Finding the strain along [001] under uniaxial stress that gives ZrHfSi2Ge2 (C2) a chosen mean nearest-neighbour distance

At what strain along [001] under uniaxial stress does the mean nearest-neighbour distance of ZrHfSi2Ge2 (C2) come to 2.6815 Å, within 0.0010 Å? To answer this, we carried out PBEsol calculations with CP2K 2026.2. Runs could be performed only at -2.25, -1.5, -0.75 and 0 %.

At -2.25 %, the first calculation yields 2.6634 Å. Our value is too low. We know that stretching a crystal usually moves its atoms apart, so the next setting to try is -0.75 %, and it yields 2.6819 Å. This is within the tolerance of the target, and the search ends here. Interpolation between the runs suggests that the value equals 2.6815 Å at about -0.782 %.